# Finding the strain along [111] under uniaxial stress at which WMo (CsCl type) reaches a given mean nearest-neighbour distance

In this exercise, the strain along [111] under uniaxial stress is varied until the mean nearest-neighbour distance of WMo (CsCl type) equals 2.62 Å within 0.01 Å. The values are calculated with LDA using GPAW. The search is restricted to the settings at which runs can be performed, namely -4.5, -3, -1.5 and 0 %.

At 0 %, the initial run gives 2.70 Å. We know from physics that stretching a crystal usually moves its atoms apart. With the present value too high, the appropriate next setting is −3 %, and the calculation there gives 2.62 Å. The result is within the tolerance, so the target of 2.62 Å is met and no further runs are needed.